Among 11 crystals that contain cadmium, we look for a maximum zone-centre phonon frequency without LO shift of 653.4 cm⁻¹ within 20.0 cm⁻¹, computing each candidate with PBEsol in the unnamed plane-wave code.

For each candidate, the bulk modulus is known from earlier calculations. The table lists these values.

```
candidate                  bulk modulus (GPa)
CdWN2 (P6_3/mmc)                       208.32
Zn5CdTe6 (P31m)                         48.32
YCdPd (P-62m)                           93.23
GdCd (CsCl type)                        57.10
SrCaCd4P4 (C2/m)                        61.82
AlInCdO4 (R3m)                         161.32
Ba2CdSe2F2 (P-4m2)                      49.67
Mg2Zn2CdS5 (I-4m2)                      65.93
MgCdHg3Se5 (Imm2)                       50.37
ZrCdO3 (cubic perovskite)              168.88
TlCd2AgSe4 (I-42m)                      50.59
```

The choice follows a trend seen in earlier results for crystals that contain cadmium. Those with a higher bulk modulus mostly also have a higher maximum zone-centre phonon frequency without LO shift.

We start with SrCaCd4P4. The calculation gives 292.6 cm⁻¹.

This is too low, so we take a crystal with a higher bulk modulus next: AlInCdO4, whose bulk modulus is 161.32 GPa. It gives 667.4 cm⁻¹.

This crystal matches the target of 653.4 cm⁻¹, and the search stops after two runs.